Among 8 crystals with the wurtzite structure, we look for one with a transverse speed of sound of 2.765 km/s, within 0.030 km/s. The transverse speed of sound is calculated with PET-MAD-S 1.6 in UPET 0.3.1 for one candidate after another. Earlier calculations give the following values of mean nearest-neighbour distance for the candidates.

| candidate | mean nearest-neighbour distance (Å) |
|---|---|
| ZnS | 2.3342 |
| ZnTe | 2.6458 |
| TaN | 1.9669 |
| WC | 1.9814 |
| VN | 1.8791 |
| SiSn | 2.6090 |
| ZnSe | 2.4541 |
| ZnO | 1.9692 |

Among crystals with the wurtzite structure, a larger mean nearest-neighbour distance has mostly gone together with a lower transverse speed of sound in earlier results, and this guides our choice. Starting with TaN, we obtain 2.656 km/s. Since we are below the target, we choose a crystal with a smaller mean nearest-neighbour distance. VN, at 1.8791 Å, gives 2.785 km/s. This crystal meets the requirement, which completes the search.